For Ba2SrSi6 (P-3m1), the biaxial strain in the (10-10) plane is varied until the in-plane stress is 1.10 GPa within 0.10 GPa. Each run is a PET-OMAD-S calculation in UPET. Possible settings: -1.5, -0.75, +0.75 and +1.5 % only.

First run at +0.75 % gives 0.58 GPa. Next run: +1.5 %, chosen because the value is too low and more stretching needs more tensile stress. It gives 1.15 GPa. Target reached within the tolerance after two runs, so no further runs are needed.